The search seeks, among 9 crystals that contain nickel, one with a maximum atomic spin moment of 1.88 μB to within 0.08 μB, calculating each candidate in turn with PBE in FLEUR MaX-R8.1. Before these calculations, the structures were relaxed with PBEsol.

For each candidate, the density of states near the Fermi level from earlier calculations is as follows.

```json
[
  {"candidate": "NiRh", "structure": "R-3m", "DOS within 0.2 eV of the Fermi level (states/eV per atom)": 1.708},
  {"candidate": "CrNi3", "structure": "I4/mmm", "DOS within 0.2 eV of the Fermi level (states/eV per atom)": 0.932},
  {"candidate": "MnCoNiPd", "structure": "Pmm2", "DOS within 0.2 eV of the Fermi level (states/eV per atom)": 0.790},
  {"candidate": "Co2Ni4PdPt", "structure": "Pmmm", "DOS within 0.2 eV of the Fermi level (states/eV per atom)": 1.415},
  {"candidate": "MnAlCoNi", "structure": "P4mm", "DOS within 0.2 eV of the Fermi level (states/eV per atom)": 0.482},
  {"candidate": "MnCoNi6", "structure": "P4/mmm", "DOS within 0.2 eV of the Fermi level (states/eV per atom)": 1.133},
  {"candidate": "CoNi6Pt", "structure": "P4/mmm", "DOS within 0.2 eV of the Fermi level (states/eV per atom)": 1.416},
  {"candidate": "Fe4Ni5Pt", "structure": "P2/m", "DOS within 0.2 eV of the Fermi level (states/eV per atom)": 0.746},
  {"candidate": "NiReBi", "structure": "half-Heusler", "DOS within 0.2 eV of the Fermi level (states/eV per atom)": 1.135}
]
```

Candidates are selected according to a trend among crystals that contain nickel: earlier results show that a higher density of states near the Fermi level mostly goes with a smaller maximum atomic spin moment.

For Fe4Ni5Pt, the first candidate, the maximum atomic spin moment comes out as 2.72 μB. To lower the result, MnCoNi6, with a higher density of states near the Fermi level of 1.133 states/eV per atom, is calculated next: 3.21 μB. Contrary to the rule of thumb, MnCoNi6 departs further from the target, showing that density of states near the Fermi level does not decide alone. To lower the result, NiRh, with a higher density of states near the Fermi level of 1.708 states/eV per atom, is calculated next: 0.71 μB. From the last two results, a linear estimate gives a density of states near the Fermi level of about 1.439 states/eV per atom. The closest candidate left is CoNi6Pt (1.416 states/eV per atom), which gives 1.84 μB. This crystal meets the criterion, and the search concludes after four runs.